For ZrHfSe2S2 (single layer), we look for the biaxial strain in its plane that brings the minimum direct gap to 1.872 eV, within 0.020 eV. The runs are done with HSE06@PBE in GPAW 26.7.0. All calculations start from structures that had been relaxed with PBE. Runs can only be done at -1, 0, +1 and +2 %. Nothing in between is available.

We start at 0 % and obtain 1.594 eV. The value is below the target. To find the direction, a second run is made at +2 %, giving 1.861 eV. This meets the tolerance, which ends the search after two runs.